Finding the biaxial strain in the (001) plane at which VWO5 (Pmm2) reaches a target mean nearest-neighbour distance

We look for the biaxial strain in the (001) plane at which VWO5 (Pmm2) has a mean nearest-neighbour distance of 1.876 Å. A difference of 0.001 Å is allowed. The runs use PET-OMat-S in UPET. Only a fixed set of settings can be used. These are 0, +1.5, +3 and +4.5 %.

We start at 0 %. The result is 1.853 Å. From physics we know that stretching a crystal usually moves its atoms apart. The current value is too low, so we move to +1.5 %. The result is 1.862 Å. Fit a straight line to the last two points. It predicts the target at about +3.8 %. So we try +4.5 %, which gives 1.876 Å. That is within the tolerance, so the search stops here.

The table below lists all runs in the order they were made.

| strain (%) | mean nearest-neighbour distance (Å) |
|---|---|
| 0 | 1.853 |
| 1.5 | 1.862 |
| 4.5 | 1.876 |